Using TPSS in VASP, we work through 8 crystals of space group Amm2 that contain oxygen, one at a time, in search of a minimum direct gap of 1.36 eV within 0.10 eV. For the structures, we rely on a prior relaxation with r2SCAN. We start from the known mean atomic mass of the candidates, listed below.

\begin{tabular}{lr}
\hline
candidate & mean atomic mass (u) \\
\hline
KScSn2O6 & 41.7 \\
Ba2TiSnO6 & 53.7 \\
MgSiSb2O8 & 35.3 \\
Zr2HfGeO8 & 46.8 \\
KScTi2O6 & 27.6 \\
KZr2AlO6 & 34.5 \\
KScZr2O6 & 36.2 \\
Ba2TiPbO6 & 62.6 \\
\hline
\end{tabular}

For crystals of space group Amm2 that contain oxygen, earlier results link a higher mean atomic mass to a mostly smaller minimum direct gap, and the search relies on this link.

Our first calculation, for KScTi2O6, gives a minimum direct gap of 3.07 eV.

To bring the result down, we take a crystal with a higher mean atomic mass, namely Zr2HfGeO8 at 46.8 u. Its result is 2.82 eV.

Since the result is too high, the next candidate has a higher mean atomic mass. We choose Ba2TiPbO6 (62.6 u) and obtain 1.38 eV.

The result matches the target within the tolerance, which identifies this crystal as the one sought.